## Screening crystals of four elements for a required elastic constant C11

The task is to find which of 16 crystals of four elements has an elastic constant C11 of 333.4 GPa, within 20.0 GPa. The elastic constant C11 is computed with HISS in the unnamed plane-wave code, one candidate at a time.

From earlier calculations, the mean nearest-neighbour distance of each candidate is already known:

<table>
<tr><th>candidate</th><th>mean nearest-neighbour distance (Å)</th></tr>
<tr><td>HfTa2SiC4 (P3m1)</td><td>2.004</td></tr>
<tr><td>MgAg2SiSe4 (I-42m)</td><td>2.410</td></tr>
<tr><td>SiGeSn2O8 (I-4m2)</td><td>1.736</td></tr>
<tr><td>HfZn2SiO6 (R3)</td><td>1.850</td></tr>
<tr><td>Zn2AlAgTe4 (I-42m)</td><td>2.646</td></tr>
<tr><td>Mg2AlAgSe4 (I-42m)</td><td>2.467</td></tr>
<tr><td>Ca6SiGeO2 (P4/mmm)</td><td>2.544</td></tr>
<tr><td>Sr2NiCuP2 (P-6m2)</td><td>2.589</td></tr>
<tr><td>Mg2GaAgTe4 (I-42m)</td><td>2.685</td></tr>
<tr><td>Zn2AlAuTe4 (I-42m)</td><td>2.640</td></tr>
<tr><td>Zn2SiSnO6 (R3)</td><td>1.849</td></tr>
<tr><td>ZrTa2SiC4 (P3m1)</td><td>2.003</td></tr>
<tr><td>HfMnIrGe (F-43m)</td><td>2.663</td></tr>
<tr><td>ZrMnIrGe (F-43m)</td><td>2.674</td></tr>
<tr><td>Ti2SiGeO8 (I-4m2)</td><td>1.712</td></tr>
<tr><td>TiMnIrGe (F-43m)</td><td>2.573</td></tr>
</table>

In earlier results for crystals of four elements, candidates with a larger mean nearest-neighbour distance mostly showed a lower elastic constant C11. That trend guides the selection here.

1. Starting with Zn2SiSnO6, we obtain 467.4 GPa.
2. Since the value is too high, the next choice is HfTa2SiC4, whose mean nearest-neighbour distance of 2.004 Å is larger. It yields 333.3 GPa.

That result is within the tolerance, so this crystal is the one sought.